# Finding the share of Al replaced by In at which AlN (zinc blende) reaches a set Poisson's ratio

I search for the share of Al replaced by In that gives AlN (zinc blende) a Poisson's ratio of 0.2899 (tolerance 0.0040), calculating with r2SCAN in the unnamed plane-wave code. Runs are possible at 0, 25, 50, 75 and 100 % only, so I have to work with those points.

Run 1, at 100 %, gives 0.3267. My first run was at one end of the range of settings, and its value came out too high. That leaves only settings on one side, so I ran 50 % next. It gives 0.2893. Close enough to 0.2899. I stop the search after two runs.